Finding the biaxial strain in the (001) plane that gives TiWO5 (Pmn2_1) a chosen minimum direct gap

In this example we want to find the biaxial strain in the (001) plane at which the minimum direct gap of TiWO5 (Pmn2_1) comes to 2.171 eV, within 0.030 eV. We answer this with calculations using PBE in the unnamed plane-wave code. Only -1.6, -0.8, 0, +0.8 and +1.6 % are available as settings for the runs, and any answer must be chosen from among them.

At 0 %, the starting point of the search, the result is 1.873 eV. This is too low, but from a single run we cannot yet tell which way to go, so we make a second run at +1.6 %. It gives 2.154 eV. This is close enough to 2.171 eV to count as a match, so no further runs are needed. In total we made two runs.